Here we search 8 crystals that contain rhenium for a formation energy of -0.53 eV/atom, allowing 0.03 eV/atom. The calculations use rev-vdW-DF2 in VASP and treat one candidate at a time. The following table shows the mean atomic mass for all candidates, taken as known.

```
candidate	mean atomic mass (u)
ReMoS4 (Cm)	68.40
ReMoTe4 (P-3m1)	132.09
ReWMo2Te8 (Pmm2)	131.90
ZrReSnSe6 (P3m1)	96.66
Re2Te3S (P-3m1)	131.21
ReGeSe2S2 (P3m1)	80.15
VReS4 (P-6m2)	60.90
ReTe2 (CdI2 type)	147.14
```

In earlier results for crystals that contain rhenium, crystals whose mean atomic mass is higher mostly have a formation energy that is higher. This gives us a reasonable order in which to try the candidates.

We start the search with ReWMo2Te8 and obtain -0.10 eV/atom. Since the value is too high, the next candidate should have a lower mean atomic mass. We take ZrReSnSe6, with 96.66 u, which gives -0.52 eV/atom. This is close enough to the target, so we have found the crystal in question.